Adjusting biaxial strain in the (10-10) plane to reach a target mean nearest-neighbour distance in BN (wurtzite)

We want the biaxial strain in the (10-10) plane at which BN (wurtzite) has a mean nearest-neighbour distance of 1.5458 Å, with a tolerance of 0.0010 Å. Each run is a PET-OMat-S calculation in UPET. The available settings are -2, -1, 0, +1 and +2 %. Values between them cannot be run.

The first run, at 0 %, gives 1.5662 Å. The next run uses −1 % and gives 1.5561 Å. This choice follows from two facts: the value so far is too high, and stretching a crystal usually moves its atoms apart.

A straight line through the last two runs reaches the target at about −2.0 %. The nearest available setting is −2 %, and it gives 1.5462 Å. No further runs are needed, because this value is within the tolerance. In total, the search took three runs.